Choice of share of Sn replaced by Pb for a target lattice parameter a in GeSnSe2 (single layer)

I ask at which share of Sn replaced by Pb the lattice parameter a of GeSnSe2 (single layer) reaches 4.1115 Å, within 0.0020 Å, and answer it with PBEsol calculations in GPAW. I can only run calculations at the following settings: 0, 33.3, 66.7 and 100 %.

The run at 33.3 % comes first and gives 4.0807 Å.

Too low. To find the direction I need a second point, and at 100 % I obtain 4.1119 Å.

This result lies close enough to 4.1115 Å, and the search ends after two runs.

The runs, interpolated, place the exact value 4.1115 Å near 99.1 %.